At what biaxial strain in the (0001) plane does HfSiC2 (P3m1) reach a density of 7.182 g/cm³, within 0.010 g/cm³? To find out, I run calculations with optB88-vdW in CP2K. The setup allows runs at -1.6, -0.8, 0, +0.8 and +1.6 %, with no settings in between or beyond these.

First run: at +1.6 %, the value is 7.127 g/cm³.

The value so far is too low. Since stretching a crystal usually lowers its density, the next run moves to +0.8 %, which gives 7.176 g/cm³. With this result inside the tolerance, the search is complete after two runs.